### Uniaxial strain along z as a control parameter for the pressure of BeS (zinc blende)

The target is a pressure of 2.6 GPa for BeS (zinc blende), with an accepted deviation of 0.1 GPa. The required uniaxial strain along z is found from a series of r2SCAN calculations in the unnamed code. No setting other than -3, -2.5, -2, -1.5, -1 and -0.5 % can be used in a run.

A first calculation at -0.5 % yields 0.5 GPa. The next setting is -1.5 %, since the value so far is too low and stretching a crystal lowers the pressure in it. The run with -1.5 % returns 1.5 GPa. The last two runs are joined by a straight line, which meets the target at roughly -2.60 %. A run at -2.5 %, the nearest available setting, yields 2.6 GPa. This result is accepted as within the tolerance, and the search is concluded.